Among 9 crystals of space group R-3, I searched for one with a density within 0.100 g/cm³ of 7.192 g/cm³, calculating the candidates one at a time with LDA in Quantum ESPRESSO 7.5.

For all candidates, the mean atomic mass was known beforehand. It is listed here.

| candidate | mean atomic mass (u) |
|---|---|
| VOF | 28.65 |
| MgSiO3 | 20.08 |
| ZnSiO3 | 28.29 |
| MgSnO3 | 38.20 |
| Sc2O3 | 27.58 |
| La2GaInO6 | 55.84 |
| MgGeO3 | 28.99 |
| Li2MoSnO6 | 32.45 |
| PdPt2Te6 | 140.24 |

For crystals of space group R-3, earlier results indicate that a higher mean atomic mass mostly goes with a higher density, and I chose the candidates with this in mind.

For the first candidate, MgGeO3, the density is 5.064 g/cm³.

Too low, so I looked for a higher mean atomic mass and took La2GaInO6 (55.84 u). The result is 7.465 g/cm³.

Since the result is too high, the next candidate has a lower mean atomic mass. I chose MgSnO3 (38.20 u), which gives 5.776 g/cm³.

I made three runs in total and did not find the crystal I was looking for. By the rule behind the search and the values obtained, its mean atomic mass should lie between 38.20 u and 55.84 u. None of the candidates left untried falls in that window. The nearest value came from La2GaInO6, with 7.465 g/cm³.